Using PBE in GPAW, we calculated the band gap for one candidate at a time in order to find which of 10 crystals that contain arsenic reaches 0.77 eV within 0.06 eV. The geometries were taken from earlier relaxations performed with PBEsol.

The mean atomic mass of every candidate is known in advance and is given in the following table.

```
candidate          mean atomic mass (u)
Al4GaAs2P3 (P1)                    42.0
Ga4BiSbAs2 (Pmm2)                  94.9
Al5As4P (I-4)                      46.6
Ga3As2N (Cmc2_1)                   62.2
GaSbAs2 (Cm)                       85.3
Nb2AsP (Imm2)                      72.9
LaYCd4Co4As4 (Pm)                  86.6
ReMoAs2P2 (Cm)                     82.3
Fe2SbAsS2 (P-1)                    62.1
AlBAs2 (P-4m2)                     46.9
```

The selection relied on a trend seen in earlier results for crystals that contain arsenic, in which a higher mean atomic mass usually accompanies a smaller band gap. The first candidate, LaYCd4Co4As4, gave a band gap of 0.00 eV. Since the value was too low, Fe2SbAsS2 was calculated next, its mean atomic mass of 62.1 u being lower. The result was 0.59 eV. With the result below the target, the search moved to Al5As4P, whose mean atomic mass is lower at 46.6 u, and obtained 1.46 eV. Since the value was too high, AlBAs2 was calculated next, its mean atomic mass of 46.9 u being higher. The result was 0.72 eV. This crystal thus satisfies the target of 0.77 eV and concludes the search.